We look for the biaxial strain in the (001) plane at which Sn4Te2SeS (P2/m) has a volume per atom of 27.54 Å³, within 0.06 Å³. All runs use PET-OMAD-S in UPET. At present, runs can be done only at -3, -1.5, 0, +1.5 and +3 %.

At 0 %, the first run gives 27.86 Å³.
So far the result is too high, and stretching a crystal usually gives it more volume. The search therefore moves to −3 %, giving 27.25 Å³.
A straight line through the last two results meets the target at about −1.6 %, so we run at the nearest available setting, −1.5 %, and get 27.57 Å³.
The target, 27.54 Å³, is met within tolerance. Search complete.